### Searching crystals that contain titanium for a given formation energy

This search runs through 12 crystals that contain titanium one by one. It stops at a formation energy of -0.9805 eV/atom, within 0.0500 eV/atom. All calculations use PET-MAD-S 1.6 in UPET.

Earlier calculations give the volume per atom of each candidate:

```
candidate     structure  volume per atom (Å³)
Ti2W5              Fmmm                 16.04
Ti2NbVN4           Cmmm                  9.59
TiWN               P31m                 12.02
HfTiGe2            Amm2                 17.12
TiVSiGe              Pm                 14.39
TiIrSi             Pnma                 14.50
TiRu2Si         Heusler                 13.24
Ti4Ta2WMoSi8       Amm2                 14.77
HfTi2CN2           C2/c                 10.56
TiAg4Se2S2         Fmm2                 23.52
TiWSi4             F222                 13.50
Ti8Si5Ge3          P2/m                 15.02
```

The choice is guided by earlier results for crystals that contain titanium. There, a larger volume per atom usually means a higher formation energy.

Candidate one is Ti2NbVN4. Result: -1.5749 eV/atom. The result is too low. Next is TiRu2Si, with a larger volume per atom (13.24 Å³). It gives -0.9755 eV/atom. The result matches -0.9805 eV/atom. This crystal is the answer.